This search asks which thickness of a film with (110) faces gives Ti2Ag (I4/mmm) a mean nearest-neighbour distance of 2.783 Å, to within 0.002 Å. Each step is a PET-OMAD-S calculation in UPET 0.3.1. We can compute the crystal only at 4, 8.1, 12.1 and 16.1 Å.

We start at 4 Å and obtain 2.728 Å.

The search starts at an extreme setting, and the value there is too low. That leaves only one direction to go. Setting 8.1 Å comes next and yields 2.763 Å.

The direction is right, the distance not yet. At 16.1 Å, the value is 2.782 Å.

The value falls inside the tolerance around the target, which ends the search after three runs.

Here are all the runs, in the order they were made.

| thickness (Å) | mean nearest-neighbour distance (Å) |
|---|---|
| 4 | 2.728 |
| 8.1 | 2.763 |
| 16.1 | 2.782 |